I searched for the share of Sn replaced by Ca at which the calculated mean nearest-neighbour distance of SnSe (rock salt) equals 2.974 Å within 0.003 Å. All runs used vdW-DF3-opt2 in Quantum ESPRESSO. Only a fixed set of settings could be run, namely 0, 25, 50, 75 and 100 %.

At 0 %, the first calculation yielded 3.009 Å.

At the extreme setting used first, the result came out too high. This left settings on one side only, and the following run, at 25 %, gave 2.994 Å.

According to a linear estimate, the target lies at about 58 %. The run at 50 %, as close to this as the settings allow, gave 2.975 Å.

This is within the tolerance, so the search ended there after three runs.